Among 11 crystals that contain gallium, which one has a Debye temperature of 401.8 K, within 10.0 K? I find out with SevenNet-l3i5 calculations in SevenNet, one crystal at a time.

Here is the volume per atom of each candidate, as known from previous calculations.

```
candidate           volume per atom (Å³)
AlGa2As3 (I-4m2)                  23.818
ScGaCu2O4 (P-6m2)                 12.190
VGaGe (Fdd2)                      14.725
AlGa2Sb3 (I-4m2)                  29.747
AlGaIn2S5O (Cm)                   19.981
AlGa3Pb2O8 (P1)                   15.532
ScAlGaInO6 (R3)                   10.908
GaN (zinc blende)                 11.762
CaGaO (P4/nmm)                    16.173
Al2GaIn5Sb5P3 (Pm)                30.117
Ga3In3TeSe5 (Pm)                  25.228
```

To pick candidates, I rely on what earlier results show for crystals that contain gallium: those with a larger volume per atom mostly have a lower Debye temperature.

My first calculation is for Al2GaIn5Sb5P3, which gives 217.3 K.

The result is below the target. I therefore choose AlGa2As3, with a smaller volume per atom of 23.818 Å³, and get 294.3 K.

A straight line through the last two results puts the target at a volume per atom of about 15.024 Å³. Of the candidates left, VGaGe comes nearest (14.725 Å³), and it gives 377.2 K.

The last two results, joined by a straight line, point to a volume per atom of about 12.027 Å³. I pick ScGaCu2O4, the nearest remaining candidate with 12.190 Å³, which gives 436.1 K.

At this point I have to report that the search found nothing. From the rule I followed and the results collected, the volume per atom of the wanted crystal should lie between 12.190 Å³ and 14.725 Å³. No candidate still on my list has a volume per atom in that range. For comparison, the closest result was VGaGe's, 377.2 K.